The target is a maximum zone-centre phonon frequency without LO shift of 392.11 cm⁻¹ for TiAl (P4/mmm), with a tolerance of 2.00 cm⁻¹. The setting varied is the biaxial strain in the (001) plane. Each run uses MEAM in LAMMPS 22 Jul 2025. Runs were possible only at the settings -1.5, 0, +1.5 and +3 %.

Run one is at 0 %, with a result of 387.23 cm⁻¹.

This undershoots the target. To learn which way to move, we try -1.5 %. The result is 396.57 cm⁻¹.

The target of 392.11 cm⁻¹ is not reached within the tolerance by any available setting. It lies between the results of the neighbouring settings -1.5 % and 0 %. The nearer result is 396.57 cm⁻¹, obtained with -1.5 %. A linear estimate places the target at about -0.8 %.